Picking a crystal from films that contain arsenic by its ionisation energy

Target: an ionisation energy of 5.768 eV, with a tolerance of 0.070 eV. Candidates: 13 films that contain arsenic. Each is calculated in turn with PBEsol in VASP.

The candidates and their mean nearest-neighbour distance, as found in earlier calculations, are these:

```
candidate,crystal structure,film,mean nearest-neighbour distance (Å)
Ga6As5P(010),Cm,6.0 Å,2.41
AlBAsN(11-20),R3m,4.9 Å,1.71
SrCd2As2(10-11),P-3m1,10.2 Å,2.75
BAs(110),zinc blende,6.8 Å,2.02
MgSiAs2(11-20),P3m1,10.1 Å,2.36
Al3Ga2As4P(100),I-4m2,8.0 Å,2.41
MgSnAs2(110),I-42d,10.8 Å,2.59
In3SbAs2(11-20),P3m1,6.6 Å,2.67
Ga3SbAs2(100),C2,12.4 Å,2.47
AlGa4AsP4(11-20),R3m,3.9 Å,2.30
Al2BAsP2(100),Imm2,3.7 Å,2.06
Li6SbAs(10-10),R-3m,3.9 Å,2.49
Al2In3As3P2(010),Cm,6.2 Å,2.44
```

Earlier results for films that contain arsenic show that those with a larger mean nearest-neighbour distance mostly have a lower ionisation energy. We use this to guide the choice. We start with Al2In3As3P2(010). Its ionisation energy comes out as 5.276 eV. That's too low, so next is a crystal with a smaller mean nearest-neighbour distance: AlGa4AsP4(11-20), at 2.30 Å. It gives 5.581 eV. The result is below the target, which points to a crystal with a smaller mean nearest-neighbour distance. For Al2BAsP2(100), with a mean nearest-neighbour distance of 2.06 Å, the value obtained is 5.781 eV. The result is close enough to 5.768 eV, so we have found the crystal we were after.